# Finding the pressure at which VSnS4 (Cmmm) reaches a target volume per atom

To locate the pressure at which VSnS4 (Cmmm) attains a volume per atom of 20.153 Å³ within 0.020 Å³, we performed AM05 calculations in SIESTA at several settings. The setup permits computations at 0, 0.5, 1, 1.5 and 2 GPa, and no further settings are included in the series.

We begin at 1 GPa, where the calculation yields 20.396 Å³. As the current result is too high and pressure lowers the volume per atom, the search continues on the side this indicates, with 1.5 GPa. That run gives 20.274 Å³.

Fitting a straight line to the last two results suggests a setting of about 2.00 GPa. The run at 2 GPa, which is closest to this estimate, gives 20.161 Å³. Since this falls inside the tolerance, the search ends, after three runs in total.